# Tuning the volume per atom of Al2PN (P3m1) by pressure

Goal: find the pressure that brings the volume per atom of Al2PN (P3m1) to 13.711 Å³, give or take 0.070 Å³. Method: LDA, code: VASP 6.6.1. Runs are possible only at 0, 5, 10 and 15 GPa.

A first calculation at 0 GPa yields 14.684 Å³. The value so far is too high. Since pressure lowers the volume per atom, the next setting to try is 10 GPa, which gives 13.668 Å³. That meets the target of 13.711 Å³ within the tolerance, so no further runs are needed.